**Which of the crystals of space group I4/mmm has the effective electron mass we are after?**

Using r2SCAN in VASP, we look for a crystal with an effective electron mass of 0.146 mₑ, within 0.020 mₑ, among 17 crystals of space group I4/mmm. The candidates are calculated one by one. From earlier calculations we already know the minimum direct gap of every candidate. Here they are:

| candidate | minimum direct gap (eV) |
|---|---|
| BaBe2P2 | 0.595 |
| Cs2SnPbBr2Cl4 | 1.359 |
| RbAgO | 1.842 |
| Ag5I4F | 1.399 |
| SrS2 | 2.079 |
| SrO2 | 3.494 |
| Sr2ZnP2 | 1.288 |
| Ca4CBr4 | 0.539 |
| Ag4WO4 | 1.146 |
| Sr3Ti2O7 | 2.651 |
| K5Sr2Bi3 | 0.430 |
| Na5Cl4F | 5.042 |
| SrSe2 | 1.169 |
| Cs2Sn2BrCl5 | 0.829 |
| ScAg3Cl4F2 | 3.173 |
| Cs2CdSnBr2Cl4 | 2.672 |
| Ba3Ga2O6 | 1.926 |

We pick candidates with one trend in mind. In earlier results for crystals of space group I4/mmm, a larger minimum direct gap mostly came with a larger effective electron mass.

First we calculate Sr2ZnP2 and obtain 0.465 mₑ. That is too high, so the next candidate should have a smaller minimum direct gap: Ca4CBr4, with 0.539 eV. It gives 0.225 mₑ. The result is above the target. We therefore pick a crystal with a smaller minimum direct gap, K5Sr2Bi3 (0.430 eV), and get 0.133 mₑ. The result is within the tolerance, and this crystal is the one the search was after.